Which share of P replaced by As gives VP (NiAs type) a lattice parameter c of 6.4907 Å, within 0.0100 Å? We find out by calculation with optB88-vdW in CP2K. Runs are available only at 0, 33.3, 50, 83.3 and 100 %.

We begin at 0 %. The result is 6.2158 Å. The first run used an extreme setting. Its value is too low. Only settings on one side remain. The next run uses 50 %. It gives 6.3190 Å. The last step went the right way but not far enough. So the next run is at 100 %, further on. It gives 6.4964 Å. The target is reached at 100 %, with 6.4964 Å. This took three runs.